## Control of the density of Ti3Zn (Pmm2) by biaxial strain in the (001) plane

The aim was to find the biaxial strain in the (001) plane that brings the density of Ti3Zn (Pmm2) to 5.53 g/cm³, within 0.01 g/cm³. The calculations used PBEsol in GPAW. Calculations are available only at -1.5, -0.75, 0, +0.75 and +1.5 %.

A first calculation at 0 % yielded 5.48 g/cm³. So far the result is too low. It is known that stretching a crystal usually lowers its density. The search therefore moves to -0.75 %. There the value is 5.53 g/cm³. This meets the tolerance. In total, the search required two runs.